## AlSb (zinc blende): finding the pressure that gives a chosen density

Using revTPSS in VASP, I searched for the pressure that brings the density of AlSb (zinc blende) to 4.30 g/cm³, within 0.02 g/cm³. Runs can be done at 0, 1.5, 3 and 4.5 GPa and at no other setting.

The first run, at 0 GPa, gave 4.18 g/cm³.

At this point the result was too low. It is known that pressure raises the density, and that told me which side to search on. The next setting was 1.5 GPa, with a result of 4.30 g/cm³.

Since this lies within the tolerance, no further runs were needed. The search took two runs in total.